This example searches among 15 crystals with the Heusler structure. The goal is a mean nearest-neighbour distance of 3.172 Å, within 0.020 Å. Each run calculates one candidate with PBE in GPAW.

The mean atomic mass of each candidate is already known. It is listed below.

<table>
<tr><th>candidate</th><th>mean atomic mass (u)</th></tr>
<tr><td>CuAgPd2</td><td>96.1</td></tr>
<tr><td>AgAuPb2</td><td>179.8</td></tr>
<tr><td>VOs2Si</td><td>114.9</td></tr>
<tr><td>LiGa2Ir</td><td>84.7</td></tr>
<tr><td>TiCo2Hg</td><td>91.6</td></tr>
<tr><td>LiIn2Ir</td><td>107.2</td></tr>
<tr><td>AlGaNi2</td><td>53.5</td></tr>
<tr><td>MnAg2Si</td><td>74.7</td></tr>
<tr><td>Zn2AgAu</td><td>108.9</td></tr>
<tr><td>InAuSn2</td><td>137.3</td></tr>
<tr><td>LuInAg2</td><td>126.4</td></tr>
<tr><td>LiAl2Rh</td><td>41.0</td></tr>
<tr><td>TiAlNi2</td><td>48.1</td></tr>
<tr><td>LiAl2Ir</td><td>63.3</td></tr>
<tr><td>LiZn2Au</td><td>83.7</td></tr>
</table>

Among crystals with the Heusler structure, a higher mean atomic mass mostly goes with a larger mean nearest-neighbour distance. This is known from earlier results, and it guides our choice.

First we calculate VOs2Si. This gives 2.588 Å.

The value is below the target. The next candidate should have a higher mean atomic mass. We take AgAuPb2, whose mean atomic mass is 179.8 u. The result is 3.166 Å.

The search ends here, since this crystal is the one we looked for.